At which biaxial strain in the (110) plane does the density of VCo2Sn (Heusler) reach 8.77 g/cm³ within 0.01 g/cm³? Determined by calculations with MACE-MPA-0 in MACE. The available settings are limited to -0.8, 0, +0.8 and +1.6 %.

First run at 0 % gives 8.88 g/cm³. The result is too high, and stretching a crystal usually lowers its density. The search therefore continues with +1.6 %, giving 8.77 g/cm³. The search is complete after two runs, as this result lies within tolerance.